This section looks for a transverse speed of sound of 3.930 km/s among 10 crystals that contain molybdenum, with a tolerance of 0.070 km/s. Calculations use PBEsol in the unnamed plane-wave code and are done one by one.

The table below gives the known mean atomic mass for each candidate.

```
candidate	mean atomic mass (u)
TiMoC (I4_1md)	52
TaMo2CN2 (P3m1)	69
AgIrWMo (Pmm2)	145
TaW2Mo (Heusler)	161
MoP (NiAs type)	63
TaWMoP3 (P3m1)	92
WMo3N4 (P-3m1)	66
ZrTa2MoSi2 (Fmm2)	101
HfMoN2 (P312)	76
NbMoGe4 (P4/mmm)	80
```

For crystals that contain molybdenum, a higher mean atomic mass mostly goes with a lower transverse speed of sound. The choice of candidate follows this.

1. A first calculation on WMo3N4 gives 4.559 km/s.
2. Too high. Next is ZrTa2MoSi2, whose mean atomic mass is higher at 101 u. The result is 3.245 km/s.
3. A linear estimate from the last two results gives a mean atomic mass of about 83 u. The closest remaining candidate is NbMoGe4 (80 u), which gives 3.918 km/s.

This is the crystal sought. The search ends after three runs.